### Finding a crystal with a chosen longitudinal speed of sound among crystals of the Cu3Au type

The task is to find, among 12 crystals of the Cu3Au type, a crystal with a longitudinal speed of sound of 2.4 km/s to within 0.1 km/s. Each candidate is calculated in turn with PET-MAD-S 1.6 in UPET.

Earlier calculations provide the mean nearest-neighbour distance for every candidate, as summarised below.

| candidate | mean nearest-neighbour distance (Å) |
|---|---|
| AgSn3 | 3.256 |
| ZrZn3 | 2.851 |
| NaPb3 | 3.462 |
| AuSn3 | 3.234 |
| Cu3Au | 2.647 |
| ThY3 | 3.581 |
| Cd3Pd | 2.976 |
| TiAl3 | 2.799 |
| Cu3Ge | 2.597 |
| Ag3Pd | 2.871 |
| ZrCd3 | 3.099 |
| AuPd3 | 2.808 |

The choice of candidates was guided by earlier results for crystals of the Cu3Au type, in which a larger mean nearest-neighbour distance mostly came with a lower longitudinal speed of sound.

For the first candidate, Cd3Pd, the calculation gives 3.4 km/s. The value exceeds the target, so the next candidate has a larger mean nearest-neighbour distance. This is AuSn3, with 3.234 Å, and it gives 2.7 km/s. The straight line through the last two points reaches the target at a mean nearest-neighbour distance near 3.345 Å, and AgSn3, whose mean nearest-neighbour distance of 3.256 Å is closest among those left, yields 2.9 km/s. With AgSn3, the result moves away from the target despite the rule of thumb, so the mean nearest-neighbour distance is not the only factor. The search goes on. Since the result lies above the target, we turn to a crystal with a larger mean nearest-neighbour distance, namely NaPb3 (3.462 Å), which yields 2.3 km/s. The search thus ends with this crystal as the one that was sought.